The question is at which strain along [100] under uniaxial stress the volume per atom of HfMoO5 (Pm) reaches 13.049 Å³, within 0.010 Å³. I approached it with PET-MAD-S 1.6+D3(BJ) calculations in UPET. The available settings are limited to -4.5, -3, -1.5 and 0 %, so the answer has to be taken from among these.

At 0 %, the calculation gives 13.328 Å³. At this point the result is too high. It is known that stretching a crystal usually gives it more volume, so the search moves to -3 %. This gives 13.134 Å³. Linearly, the target would be reached at about -4.3 %. The nearest setting available is -4.5 %, and it yields 13.044 Å³. The result is within the tolerance, which ends the search after three runs.

Below is a summary of every run mentioned above, listed in the order in which it was made.

```json
[
  {"strain (%)": 0, "volume per atom (Å³)": 13.328},
  {"strain (%)": -3, "volume per atom (Å³)": 13.134},
  {"strain (%)": -4.5, "volume per atom (Å³)": 13.044}
]
```